Which of 14 crystals that contain vanadium has an elastic constant C33 of 210.2 GPa, within 20.0 GPa? We answer this by calculating candidates one by one with PET-OMat-S in UPET. We begin from the formation energy of each candidate, known from earlier calculations and shown in the table below.

\begin{tabular}{lrr}
\hline
candidate & structure & formation energy (eV/atom) \\
\hline
VInC2 & R3m & 0.646 \\
Ta2NbV3N6 & P-6 & -1.082 \\
ThV2H2 & P6/mmm & 0.041 \\
Nb3V3Ru2 & R3m & -0.180 \\
VCr4N5 & R-3m & -0.561 \\
VIrSi & P-62m & -0.612 \\
V3Fe3Co2 & P-4m2 & -0.078 \\
V6AlSiC4 & P-6m2 & -0.553 \\
VCo2MoSb4 & P-6m2 & 0.030 \\
Sc5VN6 & P-3m1 & -1.805 \\
VMnSbAs & P3m1 & -0.134 \\
VW2N3 & P-6m2 & -0.602 \\
V3WSi2C2 & P3m1 & -0.433 \\
Zr7V & P-6m2 & 0.107 \\
\hline
\end{tabular}

Earlier results for crystals that contain vanadium show that those with a higher formation energy mostly have a lower elastic constant C33. This guides the choice of the next candidate. The search opens with V3Fe3Co2, whose elastic constant C33 is 275.5 GPa. The value lies above the target, so the next candidate should have a higher formation energy. We choose Zr7V (0.107 eV/atom) and obtain 161.7 GPa. Joining the two most recent results by a straight line, the target should lie at a formation energy of roughly 0.028 eV/atom. We therefore try VCo2MoSb4 (0.030 eV/atom) and obtain 202.7 GPa. That settles the search: this crystal is the one that was looked for.